The task is to find, among 15 crystals that contain gallium, one with a band gap of 1.8 eV, give or take 0.1 eV. Each candidate is calculated in turn with PBEsol in Quantum ESPRESSO.

Each candidate comes with a known mean atomic mass:

| candidate | structure | mean atomic mass (u) |
|---|---|---|
| Ga2In3As5 | C2 | 85.9 |
| GaAlP2 | Pm | 39.7 |
| AlGa5As3P3 | Pm | 57.8 |
| Cr3Ga2Mo3 | R32 | 72.9 |
| Ga3Sb2As | P-4m2 | 87.9 |
| GaAl3N4 | R-3m | 25.8 |
| ZnGa4CdO8 | F-43m | 41.8 |
| Al2GaIn5P8 | Fmm2 | 59.1 |
| Cr3Ga2Fe3 | Amm2 | 57.9 |
| GaCuTeSe | P3m1 | 85.0 |
| Y2ScAlGa4N8 | P3m1 | 40.0 |
| Ga2InAsP2 | Imm2 | 65.2 |
| GaIn5N6 | P3m1 | 60.7 |
| Al2GaAs3 | P3m1 | 58.1 |
| NbGaF6 | R-3 | 34.6 |

Past calculations on crystals that contain gallium point to a trend. A higher mean atomic mass mostly comes with a smaller band gap. This guides the choice of candidates.

The first calculation is for Al2GaIn5P8. It yields 1.2 eV. That is too low, so the next candidate should have a lower mean atomic mass. The choice is Y2ScAlGa4N8, whose mean atomic mass is 40.0 u. It gives 1.8 eV. Y2ScAlGa4N8 meets the target with 1.8 eV. That took two runs.